**Determination of the pressure at which Re3B (Cmcm) attains a prescribed lattice parameter a**

Runs at different values of the pressure were performed with PET-MAD-S 1.6 in UPET in order to bring the lattice parameter a of Re3B (Cmcm) to 2.866 Å, within 0.003 Å. The settings accessible to the calculations are restricted to 0, 5, 10, 15 and 20 GPa.

The search is started at 20 GPa, which yields 2.838 Å. It is known that pressure usually shortens the lattice parameters. With the value so far too low, 10 GPa was therefore calculated next, giving 2.867 Å. The target value, 2.866 Å, is thus reached within the tolerance, and the search was stopped. The setting that would give exactly 2.866 Å is estimated by interpolation to be about 10.34 GPa.